The question now is at which pressure the density of BaSnSO2 (P4/mmm) reaches 5.906 g/cm³, to within 0.020 g/cm³. I answer it with SevenNet-l3i5 calculations in SevenNet. Keep in mind that the only settings I am able to compute are 0, 1.5, 3 and 6 GPa.

To start, I take 1.5 GPa and get 5.855 g/cm³. Since the value is too low and pressure raises the density, I shift to 6 GPa. The result there is 6.113 g/cm³.

The linear estimate from the last two runs is about 2.4 GPa. The nearest setting I can use is 3 GPa, and there I obtain 5.945 g/cm³. No available setting works here. The target of 5.906 g/cm³ falls between the results of the neighbours 1.5 GPa and 3 GPa, and neither is within the tolerance. The closest is 3 GPa at 5.945 g/cm³. Interpolating linearly, I would expect the target at roughly 2.3 GPa.

For reference, here are all of these runs in the order I carried them out.

| pressure (GPa) | density (g/cm³) |
|---|---|
| 1.5 | 5.855 |
| 6 | 6.113 |
| 3 | 5.945 |